**The effective hole mass across crystals of space group P2_1: a search for one value**

Which of 10 crystals of space group P2_1 has an effective hole mass of 0.70 mₑ, within 0.06 mₑ? We calculate the effective hole mass with r2SCAN in VASP, one candidate at a time.

From earlier calculations, each candidate has the following band gap:

\begin{tabular}{lr}
\hline
candidate & band gap (eV) \\
\hline
In4TeS3 & 1.5 \\
ZnCd3Se4 & 1.2 \\
Ge4SnC & 0.7 \\
Rb2B2SeS5 & 2.4 \\
VPb2Se2ClO8 & 1.5 \\
SiGeAs2O & 1.2 \\
Ba2SnPbS4 & 1.8 \\
Zn3MoN4 & 0.6 \\
LiAgGeS3 & 2.1 \\
SiGeSn2O8 & 2.2 \\
\hline
\end{tabular}

Earlier results for crystals of space group P2_1 show that those with a larger band gap mostly have a larger effective hole mass. We use this to guide the choice.

1. We start with SiGeAs2O, whose effective hole mass comes out at 0.62 mₑ.
2. Since the value lies below the target, we move to a larger band gap and take In4TeS3, at 1.5 eV. It yields 0.70 mₑ.

This is the crystal we are looking for, so the search stops here.